# Which of the crystals that contain lithium has the wanted Fermi velocity

This entry searches 13 crystals that contain lithium for a Fermi velocity of 7.59 ×10⁵ m/s, within 0.10 ×10⁵ m/s. Each candidate is calculated in turn with optB88-vdW in SIESTA 5.4.2. Below is the volume per atom for every candidate. These values were calculated earlier.

```
candidate  structure  volume per atom (Å³)
Li2GaRh        F-43m                 13.60
Li2GaPd        F-43m                 14.36
LiTiS2          R-3m                 16.08
LiMgAgSn       F-43m                 19.29
LiZn           Fd-3m                 14.21
Li2GaAu        F-43m                 15.25
LiMgAuSn       F-43m                 18.95
Li2AuSn        F-43m                 17.70
Li2GaIr        F-43m                 13.61
LiMgPdSn       F-43m                 17.45
LiMg       CsCl type                 20.19
LiBi          P4/mmm                 24.40
Li2GaPt        F-43m                 14.13
```

Earlier data on crystals that contain lithium link the volume per atom to the Fermi velocity. A larger volume per atom there mostly means a higher Fermi velocity. This directs the search.

Starting with LiZn gives 10.05 ×10⁵ m/s. The result is above the target. The next candidate should have a smaller volume per atom. Li2GaIr, at 13.61 Å³, gives 8.07 ×10⁵ m/s. Above the target. The search turns to Li2GaRh, whose volume per atom is 13.60 Å³, a smaller value. Its result is 7.55 ×10⁵ m/s. The crystal meets the target. No further candidates are needed.